## Screening crystals that contain cadmium for a target phonon-limited hole mobility at 300 K

Among 15 crystals that contain cadmium, I'm looking for one whose phonon-limited hole mobility at 300 K comes to 22 cm²/(V s), within 3 cm²/(V s). Method: PBEsol in Quantum ESPRESSO, one candidate per run. Mobilities combine HSE06 bands (VASP) with GGA electron–phonon couplings (Quantum ESPRESSO). Here is the effective hole mass for each candidate, taken from earlier calculations.

```
candidate,hole mass (mₑ)
MgCdS2 (R3m),0.444
CdZnS2 (P-4m2),0.310
Cd2TeS (P-4m2),0.143
MgCdSeS (R3m),0.389
ZnCdSe2 (P-4m2),0.164
Cd2SeS (P-4m2),0.198
BeCdSeS (R3m),0.379
CdTe (zinc blende),0.133
MgCdS2 (P3m1),0.504
CdTe (wurtzite),0.160
CdSe (zinc blende),0.124
CdSe (wurtzite),0.158
CdZnS2 (R3m),0.330
CdGeN2 (R-3m),0.587
ZnCdSeS (R3m),0.236
```

The choice leans on earlier results for crystals that contain cadmium, where a larger effective hole mass has mostly meant a lower phonon-limited hole mobility at 300 K.

First candidate: CdSe (wurtzite). Its phonon-limited hole mobility at 300 K comes out at 41 cm²/(V s).

That's too high, so next is a crystal with a larger effective hole mass: ZnCdSeS, at 0.236 mₑ. It gives 56 cm²/(V s).

With ZnCdSeS, the result moved off target despite its effective hole mass. The search goes on. Since the result was too high, the next candidate was chosen with a larger effective hole mass. This was MgCdSeS (0.389 mₑ), which gave 20 cm²/(V s).

So this crystal is the one, and no further candidates need checking.